# On the biaxial strain in the (001) plane required for a specified mean nearest-neighbour distance in Cu6MoSnS8 (Pm)

For Cu6MoSnS8 (Pm), the biaxial strain in the (001) plane is to be found at which the mean nearest-neighbour distance equals 2.271 Å within 0.001 Å. To this end, a series of calculations is performed in UPET with PET-MAD-S 1.6. Runs were possible at -1, -0.5, 0, +0.5 and +1 % only, and the discussion below is confined to these settings.

The first calculation, at 0 %, gives 2.276 Å. At -1 %, the calculation gives 2.271 Å. This setting was selected because the preceding value was too high and because stretching a crystal usually moves its atoms apart. With this result, the target of 2.271 Å is met within the tolerance, and the search concludes after two runs.